### Finding the crystal among crystals of space group P31m with the wanted minimum optical phonon frequency

Which of these 11 crystals of space group P31m has a minimum optical phonon frequency of 69.11 cm⁻¹, within 5.00 cm⁻¹? We calculate the minimum optical phonon frequency one candidate at a time with GFN1-xTB in tblite.

Here is the mean nearest-neighbour distance of every candidate, as found in earlier calculations.

```
candidate    mean nearest-neighbour distance (Å)
Si5Sn                                     2.4248
TaSi5C6                                   1.9470
B6As5N                                    1.8523
In6P5N                                    2.4535
Al2Ga3InAs6                               2.4367
Al6As3P2N                                 2.2230
ScIn5N6                                   2.0739
In6SbAs2P3                                2.6058
Ga5SbAs6                                  2.4941
AlGa2In3P6                                2.4352
ZrSi5C6                                   1.9469
```

Previous calculations on crystals of space group P31m show a pattern: where the mean nearest-neighbour distance is larger, the minimum optical phonon frequency is mostly lower. This steers our choice.

First up is In6P5N, with a minimum optical phonon frequency of 47.98 cm⁻¹. Too low. Going to a smaller mean nearest-neighbour distance, we tried Si5Sn (2.4248 Å) and got 62.38 cm⁻¹. Since we fell short, the next candidate is ScIn5N6, whose mean nearest-neighbour distance is smaller at 2.0739 Å. It comes out at 72.11 cm⁻¹. That matches the target of 69.11 cm⁻¹, so this crystal is our answer and the search is done.